At which share of Si replaced by Sn does the volume per atom of Si (diamond) reach 21.8 Å³, within 0.6 Å³? We answer this with PET-OMAD-S calculations in UPET. We can only run the calculation at 0, 12.5, 62.5, 75 and 100 %. No other settings are available.

At 75 %, the first run gives 30.6 Å³.

Too high. With only one point, the direction is unclear. A run at 12.5 % gives 21.6 Å³.

This is close enough to 21.8 Å³. The search ends after two runs.